Search over biaxial strain in the (001) plane for a set volume per atom in Ti4Cu3Ag (Amm2)

PBE calculations in SIESTA are used to find the biaxial strain in the (001) plane that gives Ti4Cu3Ag (Amm2) a volume per atom of 15.269 Å³. A result within 0.020 Å³ counts as a match. Runs are available only at -1, 0, +1 and +2 %.

The search starts at 0 %. The result there is 15.142 Å³. The last result was too low. The choice of the next setting follows from the fact that stretching a crystal usually gives it more volume. That setting is +2 %. It yields 15.409 Å³. A linear estimate from the last two runs puts the target near +1.0 %. The run is made at +1 %, the closest available setting. The result is 15.274 Å³. This is within the tolerance of the target. The search ends.